The task is to find, among 10 films with (10-10) faces, one with an ionisation energy of 5.54 eV, within 0.07 eV. Candidates are calculated one after another with LDA in GPAW. The crystal structures used here had been relaxed beforehand with PBE. From earlier calculations we already know the band gap of every candidate, as the following table shows.

```
candidate       crystal structure              film  band gap (eV)
CdTe(10-10)              wurtzite             4.0 Å            1.6
BN(10-10)                wurtzite             8.8 Å            3.7
SiC(10-10)               wurtzite  10.7 Å, H-capped            2.8
NaS(10-10)                  P-62m            17.7 Å            0.2
Al6As5P(10-10)               P31m            18.1 Å            1.4
MgZnO2(10-10)                R-3m             4.4 Å            0.9
ZnS(10-10)               wurtzite            10.0 Å            2.1
GaN(10-10)               wurtzite             5.6 Å            1.8
GaP(10-10)               wurtzite             6.7 Å            1.5
ZnO(10-10)               wurtzite            11.4 Å            0.9
```

Earlier results for films with (10-10) faces show that those with a larger band gap mostly have a higher ionisation energy, and we use this to guide the choice.

The search begins with NaS(10-10), for which the ionisation energy is 3.95 eV. The result lies below the target, so we pick ZnS(10-10), whose band gap of 2.1 eV is larger. Its result is 6.29 eV. From a straight line through the two most recent results, the target corresponds to a band gap of about 1.5 eV. The closest remaining crystal is GaP(10-10) (1.5 eV), with a result of 5.51 eV. This crystal therefore meets the target of 5.54 eV, and the search is complete.